The question considered is which biaxial strain in the (001) plane brings the strain normal to the plane of Mo4Se7S (Pm) to -1.136 %, with a tolerance of 0.100 %. It is answered by PBE+D3(BJ) calculations in VASP. Results exist for the settings -3, -1.5, +1.5 and +3 % only. Intermediate settings were not computed.

A first calculation at +1.5 % gives -0.569 %. As a crystal that is stretched in a plane usually gets thinner across it, and the value obtained so far was too high, the search continued with +3 %. The result was -1.140 %. This is within the tolerance, and the search ends here.